Which of 14 crystals of space group R-3m has a minimum direct gap of 0.45 eV, within 0.10 eV? We calculate the minimum direct gap candidate by candidate with r2SCAN in the unnamed plane-wave code. Before these calculations, we relax the crystal structures with PBEsol. We start from the mean atomic mass, which is known for all candidates:

```
candidate    mean atomic mass (u)
CuAgBr2                      82.8
Cd4SeS3                      78.1
HfTi3O8                      37.5
ScInN2                       46.9
AlCuO2                       30.6
LiAlO2                       16.5
Zr4TiO10                     38.2
CuAgCl2                      60.6
CuAgI2                      106.3
NaCoO2                       28.5
ZnPb6S7                     109.5
Zr2Hf2TiO10                  49.8
Sc3InN4                      38.2
MgGeN2                       31.2
```

Among crystals of space group R-3m, a higher mean atomic mass has mostly gone together with a smaller minimum direct gap in earlier results, and the search makes use of this.

For MgGeN2, the first candidate, we obtain a minimum direct gap of 3.47 eV.

Since the result is too high, we go to a higher mean atomic mass: Cd4SeS3, at 78.1 u, gives 0.50 eV.

This crystal matches the target of 0.45 eV, and the search stops after two runs.